# Finding the biaxial strain in the (0001) plane that gives CeH3C3O6 (R3m) a target density

The question addressed here is what biaxial strain in the (0001) plane gives CeH3C3O6 (R3m) a density of 3.450 g/cm³, to within 0.008 g/cm³. Each step is a calculation with PBEsol, carried out in VASP. The available settings are limited to -2, -1, 0, +1 and +2 %.

At −2 %, the starting point, the result is 3.523 g/cm³.

The value so far is too high. Since stretching a crystal usually lowers its density, the next run used 0 %, which gave 3.445 g/cm³.

That lies close enough to 3.450 g/cm³, and the search stops after two runs.